### Using the strain along [0001] under uniaxial stress to bring the volume per atom of MgCd5S6 (P31m) to a chosen value

We used VASP 6.6.1 with r2SCAN to work out which strain along [0001] under uniaxial stress gave MgCd5S6 (P31m) a volume per atom of 25.04 Å³, allowing 0.01 Å³ either way. Only the settings 0, +1, +2 and +3 % are admissible for the calculations.

To begin with we ran at 0 %, and the result was 24.95 Å³. Since stretching a crystal usually gives it more volume, and our value was too low, we went to +1 % next. It came out at 25.04 Å³. That was within the tolerance, so we stopped there.